Problem: at which pressure does the volume per atom of TiSnN2 (R-3m) reach 11.62 Å³, within 0.04 Å³? We answer this with LDA calculations in SIESTA. Calculations are available only at the following settings: 0, 5, 10 and 15 GPa.

A first calculation at 0 GPa returns 11.95 Å³.

Physics tells us that pressure lowers the volume per atom. With the current value too high, the search moves to 5 GPa, which gives 11.64 Å³. That value lies close enough to the target of 11.62 Å³, and the search stops after two runs.